For Al2Ga3InP6 (Cm), we vary the biaxial strain in the (100) plane until the volume per atom matches 21.82 Å³ to within 0.04 Å³, calculated with PET-OMAD-S in UPET 0.3.1. The accessible settings are restricted to 0, +0.8, +1.6 and +2.4 %.

Starting from 0 %, the calculation gives 21.06 Å³.
The value obtained so far is too low. It is known that stretching a crystal usually gives it more volume, so the search moves to +1.6 % and obtains 21.56 Å³.
From a straight line through the last two runs, the target lies near +2.43 %. Running at the nearest setting, +2.4 %, yields 21.81 Å³.
The result is close enough to the target of 21.82 Å³, so no further runs are needed.